Calculations with MACE-MPA-0 in MACE 0.3.16 are used to find which of 11 boron-doped crystals that contain nitrogen has a substitution energy of 2.638 eV, within 0.080 eV. They are made for one candidate at a time. The table below lists the change in volume per atom of each candidate, as known from earlier calculations.

```
candidate   crystal structure                     defect  change in volume (%)
TiTaCN                    R3m  B-doped, cell of 28 atoms                  0.47
Hf2TiCN2                 P3m1  B-doped, cell of 24 atoms                  0.92
HfN               zinc blende  B-doped, cell of 32 atoms                  2.17
ZrTi4N5                  R-3m  B-doped, cell of 40 atoms                  0.81
Zr4C3N                   R-3m  B-doped, cell of 32 atoms                  1.23
Hf5C2N3                  C2/m  B-doped, cell of 30 atoms                  1.22
Zr2HfTi2N5                 Cm  B-doped, cell of 30 atoms                  0.84
Hf4CN2                  I-4m2  B-doped, cell of 35 atoms                  1.14
Ti4CN3                 P4/mmm  B-doped, cell of 32 atoms                  1.21
Si2GeSn3N8                 Pm  B-doped, cell of 28 atoms                 -0.39
Zr4Al2CN                P-3m1  B-doped, cell of 32 atoms                  0.78
```

Within boron-doped crystals that contain nitrogen, earlier results show a larger change in volume per atom mostly paired with a higher substitution energy, and this is what guides the choice here. The first candidate is B-doped Hf2TiCN2, whose substitution energy comes out as 1.050 eV. The result lies below the target. We therefore turn to a crystal with a larger change in volume per atom, namely B-doped HfN (2.17 %), and obtain 2.919 eV. This is too high, so the next candidate should have a smaller change in volume per atom: B-doped Zr4C3N, with a change in volume per atom of 1.23 %. It gives 2.942 eV. Against expectation, B-doped Zr4C3N ends up further from the target. The change in volume per atom is a guide, not a law, and the search continues. Since the value is too high, the next candidate is B-doped Hf4CN2, with a smaller change in volume per atom of 1.14 %. Its result is 2.664 eV. This crystal satisfies the search, which ends here after four runs.